# Finding a crystal with the required transverse speed of sound among crystals of three elements

We seek, among 11 crystals of three elements, one with a transverse speed of sound of 2.93 km/s (tolerance 0.07 km/s). Candidates are calculated one by one with MACE-MPA-0 in MACE.

Each candidate's mean atomic mass is already available and is listed here.

| candidate | structure | mean atomic mass (u) |
|---|---|---|
| Mg3Cd5O8 | Pm | 47.7 |
| Ge3Sn9O16 | C222 | 55.1 |
| FeNi2Pt | Pmm2 | 92.1 |
| Zr2NbAl9 | C2/m | 43.2 |
| Cu3BiTe4 | I-42m | 113.8 |
| LiZn2O3 | C2/c | 30.9 |
| CaSiGe | R3m | 46.9 |
| NbNiSi | P4_2/mmc | 59.9 |
| Ni2Pt4Si3 | Amm2 | 109.1 |
| Sc2GaCo | P4/mmm | 54.6 |
| MnCoF4 | Cmm2 | 31.6 |

In earlier results for crystals of three elements, the mean atomic mass and transverse speed of sound mostly move in opposite directions, a higher mean atomic mass going with a lower transverse speed of sound. This shapes the choice.

1. First, Cu3BiTe4: 1.10 km/s.
2. Too low. We therefore take NbNiSi, whose mean atomic mass is lower (59.9 u), and obtain 2.39 km/s.
3. The linear estimate for the mean atomic mass is about 37.3 u. The nearest candidate left is MnCoF4 (31.6 u), giving 2.89 km/s.

This is the crystal we were looking for, so the search ends here.